The question is which of 9 crystals of space group Pmm2 has a volume per atom of 20.9 Å³, within 0.3 Å³. The volume per atom is calculated for one candidate at a time with PBE in CP2K. The candidates and their known mean atomic masses are listed below.

```
candidate       mean atomic mass (u)
Nb4ZnAl6Ag2Si3                 56.18
ZrHfSiGe                       92.61
ZrTi2MoSi4                     49.41
TaNb3Bi2As2                   128.43
Zr2HfNbO8                      48.49
ZrWC2                          74.77
TiNbCN                         41.70
HfPbSO2                        89.95
Ti2NbVSi4                      43.99
```

This search draws on earlier results for crystals of space group Pmm2. In those, the volume per atom was mostly larger when the mean atomic mass was higher. The next candidate is chosen accordingly.

The first candidate is ZrWC2. Its volume per atom comes out as 11.9 Å³. A result that is too low calls for a higher mean atomic mass. The candidate TaNb3Bi2As2 has 128.43 u. It yields 20.9 Å³. This result meets the target of 20.9 Å³. The search ends with this crystal.